Using PBEsol in VASP, I look for the biaxial strain in the (001) plane at which Ga2In3As2P3 (Imm2) reaches a mean nearest-neighbour distance of 2.4752 Å, within 0.0007 Å. Runs are available at -0.5, 0, +0.5 and +1 % and at no other settings.

I start at −0.5 % and obtain 2.4709 Å. So far the result is too low. Because stretching a crystal usually moves its atoms apart, the next run used +0.5 %. It gives 2.4796 Å. Drawing a straight line through the last two results puts the target near −0.01 %. At 0 %, the nearest setting, I obtain 2.4752 Å. This meets the target within the tolerance, which ends the search after three runs.

All runs from this brief appear below in the order in which they were made.

```
strain (%)  mean nearest-neighbour distance (Å)
−0.5                                     2.4709
0.5                                      2.4796
0                                        2.4752
```